The question here is which share of Se replaced by S gives CdSe (wurtzite) a lattice parameter c of 7.010 Å, within 0.020 Å. We calculate the lattice parameter c with PBEsol, using the unnamed plane-wave code. Our runs are limited to the settings 0, 16.7, 50, 83.3 and 100 %.

At 100 %, our first run yields 6.710 Å.
I start at one end of the range, and the result falls short. This leaves settings on one side only. With 83.3 %, the value becomes 6.761 Å.
A straight line through the last two runs reaches the target at about 2 %. The nearest available setting is 0 %, which gives 7.021 Å.
This meets the target of 7.010 Å within the tolerance, and the search finishes after three runs.

Here are all the runs described above, listed from first to last:

```
share replaced (%),c (Å)
100,6.710
83.3,6.761
0,7.021
```